The question considered here is the pressure at which NaCNO (R3m) attains a lattice parameter c of 15.035 Å, with a tolerance of 0.001 Å. Calculations with r2SCAN, carried out in GPAW 26.7.0, are used to answer it. Calculations are available only at 0, 2, 4 and 8 GPa.

The first run, at 2 GPa, gives 15.051 Å. So far the result is too high. It is known that pressure usually shortens the lattice parameters. The search therefore moves to 8 GPa, and the result there is 15.035 Å. The result meets the target of 15.035 Å within the tolerance, so the search stops after two runs.